Which of 12 crystals that contain gallium has a formation energy of -0.4456 eV/atom, within 0.0800 eV/atom? The formation energy is calculated with SevenNet-l3i5+D3(BJ) in SevenNet 0.13.0, one candidate at a time.

For each candidate, the volume per atom from earlier calculations is as follows.

| candidate | structure | volume per atom (Å³) |
|---|---|---|
| ScGaIn2O6 | R3 | 11.891 |
| Ga7InSe8 | Cm | 25.130 |
| YGaO3 | R32 | 12.243 |
| Ga3InS4 | P3m1 | 22.728 |
| GaIn5Se5S | P3m1 | 28.277 |
| LuAlGa2S6 | R3 | 19.032 |
| Ga6TeSe2S3 | Cm | 24.183 |
| Al5Ga2InSb4As4 | P1 | 26.858 |
| GaInSe2 | R3m | 26.908 |
| AlGaSbAs | R3m | 25.432 |
| AlGaIn4N6 | P3 | 14.024 |
| GaInCu2O4 | P-3m1 | 12.447 |

Among crystals that contain gallium, a larger volume per atom has mostly gone with a higher formation energy in earlier results, and the choice follows this.

1. Calculated first, YGaO3 has a formation energy of -2.6440 eV/atom.
2. Below the target. A larger volume per atom is tried with GaIn5Se5S (28.277 Å³), which gives -0.5047 eV/atom.

This crystal is the one looked for, found after two runs.